### Crystals that contain cobalt: locating a crystal with a chosen mean nearest-neighbour distance

The goal is a mean nearest-neighbour distance of 2.543 Å, within 0.020 Å. We test 11 crystals that contain cobalt one by one, using PBE in SIESTA 5.4.2. Below, each candidate appears with its known mean atomic mass.

<table>
<tr><th>candidate</th><th>mean atomic mass (u)</th></tr>
<tr><td>Al2CoIr (I4/mmm)</td><td>76.28</td></tr>
<tr><td>TiCoSi4 (Amm2)</td><td>36.52</td></tr>
<tr><td>CoAs (Pnma)</td><td>66.93</td></tr>
<tr><td>CoIr2Si6 (Immm)</td><td>67.99</td></tr>
<tr><td>Co3NiSi8 (Cmmm)</td><td>38.35</td></tr>
<tr><td>AlCoNi (half-Heusler)</td><td>48.20</td></tr>
<tr><td>CoCu4Ag (Pm)</td><td>70.16</td></tr>
<tr><td>Mg5CoO6 (P3m1)</td><td>23.04</td></tr>
<tr><td>LiCoPO4 (R-3)</td><td>22.98</td></tr>
<tr><td>CoPd (WC type)</td><td>82.68</td></tr>
<tr><td>CoNi2Cu2Rh (Pmm2)</td><td>67.72</td></tr>
</table>

Earlier results for crystals that contain cobalt show that a higher mean atomic mass mostly goes with a larger mean nearest-neighbour distance. This guides the choice.

For Co3NiSi8, the first candidate, the mean nearest-neighbour distance is 2.321 Å. Since this is too low, a crystal with a higher mean atomic mass is taken next: AlCoNi, with a mean atomic mass of 48.20 u, which gives 2.380 Å. A linear estimate from the last two results points to a mean atomic mass near 75.41 u. The closest remaining candidate is Al2CoIr (76.28 u). Its result is 2.550 Å. This crystal matches the target of 2.543 Å. No further candidates are needed.